For Ti5CN4 (R-3m), a mean nearest-neighbour distance of 2.06 Å is wanted, within 0.01 Å. The biaxial strain in the (11-20) plane that gives it is found from GFN1-xTB calculations in tblite. The runs are limited to -3, -2, -1 and 0 %.

First, 0 % is tried. It gives 2.08 Å.

-2 % is chosen next. The reason is that the current value is too high and stretching a crystal usually moves its atoms apart. The run at -2 % gives 2.04 Å.

By a linear estimate, about -1.0 % is needed. This is rounded to -1 %. There, 2.06 Å is obtained.

This is within the tolerance, and the search ends.